Target: a density of 4.516 g/cm³ (within 0.100 g/cm³) among 12 crystals that contain oxygen. Candidates are calculated one at a time with PBEsol using VASP.

The mean atomic mass is already known for each candidate:

```
candidate   structure  mean atomic mass (u)
Ca2Nb2O7       Cmc2_1                    34
Hf3VO8           Pmmm                    60
MgZnSn2O6          R3                    42
Sr2Br2O          Cmmm                    70
Ga3In3WO12         R3                    49
BaSrHfSnO6        I-4                    62
Hf2TiGeO8          P2                    50
La2CrNiO6         R-3                    48
K2Al2Sb2O7      P-3m1                    38
La3YO6           P3m1                    60
ScAl2GeNO        R-3m                    34
SnSiO4         I4_1/a                    35
```

In earlier results for crystals that contain oxygen, those whose mean atomic mass is higher mostly have a higher density. The selection follows this rule, restricted to crystals that contain oxygen. Starting with La2CrNiO6, the calculated density is 7.093 g/cm³. The next candidate, Ca2Nb2O7, has a lower mean atomic mass of 34 u and gives 4.435 g/cm³. The search stops here, since this crystal meets the target. Total: two runs.